The question addressed by these PET-OMat-S calculations in UPET is at which biaxial strain in the (010) plane the volume per atom of Nb3Zn4W3 (Amm2) equals 15.635 Å³, within a tolerance of 0.030 Å³. Runs can be performed at -3.6, -2.4, -1.2 and 0 %, and at no settings in between.

At 0 %, the first calculation gives a value of 15.876 Å³.

At this point the result is too high. It is known that stretching a crystal usually gives it more volume. This points the search toward -2.4 %, where the value is 15.440 Å³.

According to a straight line through the previous two runs, the target lies at about -1.3 %. At -1.2 %, the setting closest to this, the calculation gives 15.655 Å³.

The result lies within the tolerance, and the search is complete after three runs.